At which strain along [100] under uniaxial stress does Zr2TiTaSi4 (Pm) reach a volume per atom of 16.57 Å³, within 0.01 Å³? We settle this with PET-OMat-S calculations done in UPET. We can run the calculation at 0, +1, +2 and +3 %, but not at settings between these values.

The search begins at 0 %, with a result of 16.41 Å³. Our current value was too low. Physics helps here: stretching a crystal usually gives it more volume. That fixes the side of the next setting, +1 %, and the run there gave 16.49 Å³. From a linear estimate through the last two points, the target lies near +2.0 %. We ran the closest available setting, +2 %, and obtained 16.57 Å³. That meets the target of 16.57 Å³ within the tolerance, which ends the search after three runs.